# Finding the biaxial strain in the (001) plane that gives Si3GeC2 (Imm2) a chosen volume per atom

Using UPET 0.3.1 with PET-OMat-S, we search for the biaxial strain in the (001) plane giving Si3GeC2 (Imm2) a volume per atom of 12.87 Å³, within 0.04 Å³. Only the settings -4.5, -3, -1.5 and 0 % are available for runs.

Starting at 0 %, the calculation yields 13.35 Å³. The value so far is too high. Since stretching a crystal usually gives it more volume, the next run uses −3 %, which gives 12.85 Å³. This lies within the tolerance of the target, so the search ends after two runs. For exactly 12.87 Å³, interpolation between runs suggests about −2.88 %.